The aim is to find, among 10 crystals that contain selenium, one with a volume per atom of 23.1 Å³ ± 0.3 Å³. Candidates are calculated one by one with LDA in SIESTA.

We already have the mean atomic mass for every candidate, as follows.

```json
[
  {"candidate": "GaBiTeSe2 (R3m)", "mean atomic mass (u)": 112.8},
  {"candidate": "TiSnSe4 (P2/m)", "mean atomic mass (u)": 80.4},
  {"candidate": "NbMoSn2Se3S5 (Cm)", "mean atomic mass (u)": 68.6},
  {"candidate": "ZnSe2 (P6_3/mmc)", "mean atomic mass (u)": 74.4},
  {"candidate": "NbWSeS3 (P3m1)", "mean atomic mass (u)": 75.3},
  {"candidate": "CuSe2 (Pnnm)", "mean atomic mass (u)": 73.8},
  {"candidate": "Zn5TeSe4 (I-4m2)", "mean atomic mass (u)": 77.0},
  {"candidate": "Ga3InSe2S2 (P3m1)", "mean atomic mass (u)": 68.3},
  {"candidate": "Pb2TeSe (R-3m)", "mean atomic mass (u)": 155.2},
  {"candidate": "Mo2SeS3 (P2_1/m)", "mean atomic mass (u)": 61.2}
]
```

The choice is guided by earlier results for crystals that contain selenium. In these, the volume per atom is mostly larger where the mean atomic mass is higher.

First candidate: NbMoSn2Se3S5. Result: 21.7 Å³. This is too low. A crystal with a higher mean atomic mass is next: TiSnSe4, with 80.4 u. It gives 23.0 Å³. This crystal matches the target. No further candidates are needed.